# Which pressure brings In2Ag4SnSb (Pmm2) to the wanted density

To find the pressure at which the density of In2Ag4SnSb (Pmm2) comes to 8.508 g/cm³ (within 0.030 g/cm³), I did a series of PBE+D3 calculations with CP2K 2026.2. The setup allows runs at 0, 1.5, 3, 4.5 and 6 GPa, but not at any other setting.

Starting at 3 GPa, the calculation gave 8.884 g/cm³.

With the current value too high, and given that pressure raises the density, the sensible next step was 1.5 GPa. It produced 8.710 g/cm³.

A straight line through the last two runs reaches the target at about -0.2 GPa. The nearest setting available is 0 GPa, which gave 8.518 g/cm³.

This lands close enough to the target of 8.508 g/cm³, and the search ended after three runs.